Selection of a crystal from crystals that contain caesium by its effective hole mass

The aim is to find which of 12 crystals that contain caesium has an effective hole mass of 1.1 mₑ within 0.1 mₑ. Calculations with PBEsol in Quantum ESPRESSO treat the candidates one after the other.

Earlier calculations provide the minimum direct gap of each candidate, listed in the following table.

| candidate | minimum direct gap (eV) |
|---|---|
| CsSnCl3 (cubic perovskite) | 0.58 |
| Cs3Rb2I3Br2 (I4/mmm) | 3.68 |
| CsPbBrCl2 (P4/mmm) | 1.53 |
| CsRbTiI3Br3 (C2) | 0.74 |
| Cs2RbInF6 (Fm-3m) | 5.64 |
| CsNa2CuS2 (P4mm) | 0.58 |
| Cs2AgSbCl6 (Fm-3m) | 2.26 |
| CsSrCl3 (Cmcm) | 5.31 |
| CsPbIBrCl (Pmmm) | 1.28 |
| Cs2Pb2BrCl5 (Cmmm) | 1.90 |
| CsZnP (P-6m2) | 0.88 |
| CsHfTlF6 (P3m1) | 5.94 |

We select candidates using earlier results for crystals that contain caesium, in which a larger minimum direct gap mostly accompanies a larger effective hole mass. For CsPbIBrCl, the first candidate, the calculation gives 0.1 mₑ. Since the result is too low, the next candidate has a larger minimum direct gap. Cs3Rb2I3Br2 (3.68 eV) gives 1.1 mₑ. The value matches the target of 1.1 mₑ within the tolerance, so this crystal ends the search after two runs.